Crystals of two elements: a search on effective electron mass

Which of 8 crystals of two elements gives an effective electron mass of 0.44 mₑ? We accept results within 0.03 mₑ. Calculations use r2SCAN+D3(BJ) in GPAW, one candidate at a time. Structure relaxation was done separately, with PBE+D3(BJ). For each candidate, the minimum direct gap is known from earlier calculations. The table lists these values.

```
candidate       minimum direct gap (eV)
BeI2 (Ibam)                       4.448
Bi2Te3 (R-3m)                     0.456
BrF3 (Cmc2_1)                     2.735
Bi2Se3 (R-3m)                     0.396
GaS (R3m)                         2.136
BeBr2 (Ibam)                      6.116
GaTe (P-6m2)                      0.908
SiC (P6_3/mmc)                    1.809
```

Earlier results for crystals of two elements show a trend. Those with a larger minimum direct gap mostly have a larger effective electron mass. We use this to guide the choice.

The first candidate is Bi2Se3. Its effective electron mass comes out as 0.13 mₑ. This is too low. So we pick a crystal with a larger minimum direct gap: SiC, at 1.809 eV. It gives 0.39 mₑ. A straight line through the last two results puts the target at a minimum direct gap of about 2.081 eV. Of the remaining candidates, GaS comes nearest (2.136 eV). It gives 0.43 mₑ. With 0.43 mₑ, GaS is close enough to 0.44 mₑ. We stop here after three runs.